We look for a crystal among 11 crystals of three elements with a formation energy of -0.6034 eV/atom. A deviation of up to 0.0400 eV/atom is accepted. Each candidate is calculated separately with VASP at the LDA level. We already have mean nearest-neighbour distances for all candidates from earlier calculations. They are listed below.

```
candidate          mean nearest-neighbour distance (Å)
CoIrRu (P3m1)                                     2.53
SnPb4Se5 (I4/mmm)                                 2.99
TeSeO6 (R-3)                                      1.82
TiNbAl2 (Heusler)                                 2.73
NbAl5Co4 (P4/mmm)                                 2.46
MnSnO4 (Cmmm)                                     1.90
Ta3NbPt2 (Pmc2_1)                                 2.66
TiTaW2 (Cmm2)                                     2.70
NiPdSi2 (Pmc2_1)                                  2.31
Ga2CO (P-6m2)                                     2.00
FeHSe2 (Pnnm)                                     1.86
```

Earlier results for crystals of three elements show a trend. Those with a larger mean nearest-neighbour distance mostly have a higher formation energy. We use this to guide the choice.

Candidate 1 is SnPb4Se5. It gives -0.5091 eV/atom.

Too high. We move to a smaller mean nearest-neighbour distance and try TiNbAl2 (2.73 Å). The result is -0.1514 eV/atom.

The result for TiNbAl2 moved away from the target, against the rule of thumb. So the mean nearest-neighbour distance is not all that matters. Since the value is too high, we look for a smaller mean nearest-neighbour distance. NbAl5Co4 has 2.46 Å. It gives -0.6137 eV/atom.

This crystal meets the target of -0.6034 eV/atom within the tolerance. We stop here, after three runs.